The task is to find the biaxial strain in the (11-20) plane at which BaTiO3 (R3m) has a mean nearest-neighbour distance of 2.0611 Å, to within 0.0010 Å. The calculations use PBEsol in the unnamed code. The choice of settings is limited to -1.6, -0.8, 0, +0.8 and +1.6 %.

We start at 0 % and obtain 2.0570 Å. The result falls short of the target. A second run at -0.8 % is needed to see the trend, and it yields 2.0579 Å. Still on the same side of the target, we go on to -1.6 %. This gives 2.0634 Å. Both neighbouring settings, -1.6 % and -0.8 %, miss the tolerance, although the target of 2.0611 Å lies between their results. The search therefore reports -1.6 % as the closest, with 2.0634 Å. Interpolating linearly between the two results gives an estimate of about -1.27 %.